### Matching a wanted volume per atom within crystals that contain zirconium

This search looks among 11 crystals that contain zirconium for one whose volume per atom equals 14.88 Å³, within 0.20 Å³. Candidates are calculated one after the other with PBEsol in VASP.

The mean atomic mass of each candidate is already known and is listed below.

| candidate | mean atomic mass (u) |
|---|---|
| ZrNbV2Si4 (Pmm2) | 49.8 |
| Ba3ZrNb2O9 (P4/mmm) | 55.5 |
| ZrTa2Nb2N5 (R-3m) | 70.9 |
| Zr4SiN3 (P2/m) | 54.4 |
| ZrCdH3 (Cmcm) | 41.3 |
| Zr2Hf2Si3GeO16 (P-4m2) | 39.7 |
| ZrTiWSi6 (P2) | 54.6 |
| Zr3Cu (Cu3Au type) | 84.3 |
| ZrHfCr2N4 (Pmm2) | 53.7 |
| ZrHf2IrSi4 (Pm) | 94.1 |
| Ba4Zr2HfPbO12 (I4/mmm) | 65.5 |

Among crystals that contain zirconium, a higher mean atomic mass has mostly gone with a larger volume per atom in earlier results. This trend guides the choice of candidates.

1. The first candidate is ZrHf2IrSi4, with a calculated volume per atom of 15.98 Å³.
2. The result is above the target. The search therefore moves to a crystal with a lower mean atomic mass, Zr3Cu (84.3 u), which gives 19.21 Å³.
3. The result for Zr3Cu moved away from the target, against the rule of thumb, so the mean atomic mass is not all that decides the outcome. The search continues. Since the value is too high, a candidate with a lower mean atomic mass is chosen next. This is Ba3ZrNb2O9, whose mean atomic mass is 55.5 u, and its result is 13.97 Å³.
4. By a straight line through the two latest results, the target lies near a mean atomic mass of 60.5 u. So next is Ba4Zr2HfPbO12, at 65.5 u: 14.75 Å³.

That meets the target of 14.88 Å³ within the tolerance, and the search stops after four runs.